**The maximum zone-centre phonon frequency without LO shift of Si2GeSn (P-4m2) as a function of the biaxial strain in the (001) plane**

At which biaxial strain in the (001) plane does the maximum zone-centre phonon frequency without LO shift of Si2GeSn (P-4m2) reach 360 cm⁻¹, within 1 cm⁻¹? We answer this with PBEsol calculations in VASP 6.6.1. Runs can be carried out at -2, -1, 0, +1 and +2 % but not in between or beyond these settings.

The first run, at 0 %, gives 373 cm⁻¹. The value is above the target. One run alone cannot tell us the direction, so we try +1 % next and obtain 368 cm⁻¹. From a linear estimate based on the last two runs, the target lies at about +2.6 %. Running at +2 %, the nearest available setting, yields 360 cm⁻¹. The result falls within the tolerance, which completes the search in three runs.